At what pressure does the change in volume per atom of LiScAg2Cl6 (Fm-3m) reach -8.3 %, within 0.5 %? Calculations with r2SCAN in VASP answer this. Only 1.5, 3, 4.5 and 6 GPa are open to calculation.

The first setting tried is 4.5 GPa. It yields -9.4 %.

The result lies below the target. Which way to move is not yet clear, so a second run follows at 1.5 GPa. It gives -3.8 %.

Of the runs at 1.5 GPa and 4.5 GPa, one is above the target and one below. The next run, at 3 GPa, between the two, gives -6.8 %.

No setting meets the target of -8.3 %. The neighbouring settings 3 GPa and 4.5 GPa bracket it, but neither result is within the tolerance. The closer one is 4.5 GPa, with -9.4 %. A straight line between the two results reaches -8.3 % at about 3.9 GPa.